Reaching a target mean nearest-neighbour distance for InBP2 (P-4m2) by adjusting the biaxial strain in the (001) plane

Which biaxial strain in the (001) plane gives InBP2 (P-4m2) a mean nearest-neighbour distance of 2.254 Å? We accept any result within 0.002 Å. To find out, we run r2SCAN calculations in VASP 6.6.1. Keep in mind that only a few settings are available. They are 0, +1.5, +3 and +4.5 %.

At +1.5 %, the first calculation yields 2.239 Å. The current value is too low. Here the physics helps, since stretching a crystal usually moves its atoms apart. The next setting is therefore +3 %. It gives 2.254 Å. That is what we wanted. The target of 2.254 Å is reached within the tolerance, and the search ends after two runs.